The question here is which pressure brings the maximum zone-centre phonon frequency without LO shift of LiZrPt2 (Heusler) to 391.28 cm⁻¹, within 1.00 cm⁻¹. I ran PBEsol in VASP to find it. The available runs cover 0, 2, 4 and 6 GPa and nothing in between.

Starting at 0 GPa, I obtain 377.14 cm⁻¹.

My first run used a setting at one end of the available range, and the value came out too low. That left only the settings on one side. I ran 2 GPa next, and it gave 384.62 cm⁻¹.

Drawing a straight line through the last two results puts the target at about 3.8 GPa. At 4 GPa, the nearest setting I can use, the result is 391.87 cm⁻¹.

This lies close enough to the target of 391.28 cm⁻¹, and I stopped after three runs.